The aim is to find, among 14 crystals that contain silicon, a crystal whose formation energy is 0.30 eV/atom to within 0.04 eV/atom. Candidates were calculated one after another using MACE-MPA-0 in MACE.

Values of the volume per atom from earlier calculations are available for all candidates and are shown in the table.

```
candidate      structure  volume per atom (Å³)
La2CuSi           P4/mmm                  24.9
TiNiSi2           Pmn2_1                  12.9
Ni3Pd3Si2Ge           Pm                  13.2
LaMgSi            I4_1md                  25.4
Si4Ge5C3              Cm                  15.9
TaSiP             P4/nmm                  14.9
WMoSi2Ge2         P4/mmm                  14.5
CaZrNi6Si4        P6/mmm                  13.6
SiSn2Pb7             R3m                  38.4
PdSi               P2_13                  14.2
NiSi                Pnma                  12.1
Co6NiPtSi8            R3                  11.3
Ni2Pd2PtRuSi3       Amm2                  13.2
Co4IrSi10         I4/mmm                  13.5
```

Among crystals that contain silicon, a larger volume per atom has in earlier results mostly gone together with a higher formation energy, and the search makes use of this.

Starting with PdSi, the result is -0.40 eV/atom.

The value lies below the target. LaMgSi, whose volume per atom is larger at 25.4 Å³, is therefore calculated next and gives -0.45 eV/atom.

The result for LaMgSi does not follow the expected trend and moves away from the target. The volume per atom is therefore only a partial guide, and further candidates are considered. As the result falls short of the target, the search moves to a larger volume per atom. The next candidate, SiSn2Pb7 (38.4 Å³), yields 0.29 eV/atom.

This is the crystal that was looked for, and the search concludes after three runs.